Worked exercise: searching crystals that contain oxygen for a given effective electron mass

Exercise: search 12 crystals that contain oxygen for an effective electron mass of 0.526 mₑ. The tolerance is 0.040 mₑ. We calculate one candidate at a time with LDA in the unnamed plane-wave code.

We already know the minimum direct gap for every candidate from earlier calculations. They are collected in the following table.

```
candidate  structure  minimum direct gap (eV)
RbVCrO6         Imma                     1.00
ZnSnO2          P4mm                     1.86
MgZrAl2O6        R32                     3.85
ScAlO3           R-3                     4.59
MgCdO2         I-42d                     1.20
Zn6SnO8        Fm-3m                     1.22
Ta3SbO10        Pmm2                     2.14
BaHfTi2O7       Imma                     2.57
Li2TaNbO6         C2                     3.73
LuScAl2O6      I-42m                     3.00
ScAlGa2O6         Cm                     3.49
Zr2SnPbO6       Pmm2                     1.69
```

Among crystals that contain oxygen, a larger minimum direct gap mostly goes with a larger effective electron mass. This is known from earlier results. It helps us choose the next candidate. The first candidate is Li2TaNbO6. Its effective electron mass comes out as 1.357 mₑ. We are above the target. We therefore move to a smaller minimum direct gap. The candidate ZnSnO2 has 1.86 eV and gives 0.489 mₑ. This lies within the tolerance. The search therefore stops at this crystal.